We search among 10 crystals that contain oxygen for one with a mean nearest-neighbour distance of 2.05 Å. A difference of 0.01 Å is allowed. Each candidate is calculated in turn with SevenNet-l3i5+D3(BJ) in SevenNet 0.13.0. The known values of the mean atomic mass are these:

```
candidate	mean atomic mass (u)
Mg2TiO4 (P-3m1)	23
MgSn5O6 (Cm)	59
Gd2TeO2 (I4/mmm)	95
ZrHfSiGeO8 (I-4)	42
AlGaO3 (R3c)	29
ScGaCu2O4 (C2/m)	38
TaNbO5 (C2/m)	51
SrZrAl2O6 (R32)	33
Al2O3 (R-3)	20
SiO2 (Pna2_1)	20
```

We choose the next candidate with a rule from earlier results. For crystals that contain oxygen, the mean nearest-neighbour distance is mostly larger when the mean atomic mass is higher.

1. First we calculate Al2O3. Its mean nearest-neighbour distance is 1.85 Å.
2. Too low. We need a higher mean atomic mass, so we take ScGaCu2O4 (38 u). It gives 1.89 Å.
3. This lies below the target. So we move to a higher mean atomic mass. TaNbO5 has 51 u and gives 1.94 Å.
4. This is too low. So we pick a crystal with a higher mean atomic mass: MgSn5O6, with 59 u. It gives 2.14 Å.

After four runs, the search stops. The results and the search rule point to a mean atomic mass between 51 u and 59 u. None of the remaining candidates lies there. The nearest value came from MgSn5O6: 2.14 Å.